Selection among films with (11-20) faces by electron affinity

Calculations with LAK in VASP are used to find, among 11 films with (11-20) faces, one with an electron affinity of 2.863 eV within 0.100 eV. Each calculation treats a single candidate. Before these calculations, the structures were relaxed with r2SCAN.

The following table lists the candidates together with their band gap, taken from earlier calculations.

```
candidate        crystal structure   film  band gap (eV)
PbS(11-20)                  P6_3mc  8.2 Å           1.62
ZnHgSe2(11-20)                P3m1  8.3 Å           1.70
GaInAs2(11-20)                P3m1  8.3 Å           1.70
GeTe(11-20)                    R3m  8.4 Å           0.76
RbYS2(11-20)                  R-3m  4.1 Å           3.43
ZnHgTeSe(11-20)               P3m1  8.6 Å           1.50
CdHgSeS(11-20)                P3m1  8.5 Å           1.67
ScGaN2(11-20)                 P3m1  5.0 Å           1.81
Al2PN(11-20)                   R3m  3.5 Å           3.23
LaYO3(11-20)                 P-3m1  7.5 Å           3.14
LaCuO2(11-20)                 R-3m  7.6 Å           2.25
```

The selection relies on a trend found earlier for films with (11-20) faces: a larger band gap mostly accompanies a smaller electron affinity. For PbS(11-20), the first candidate, the calculation gives 3.162 eV. The value lies above the target. Choosing a larger band gap, the next candidate is ScGaN2(11-20) at 1.81 eV, giving 2.793 eV. The crystal sought has thereby been found, after two runs in total.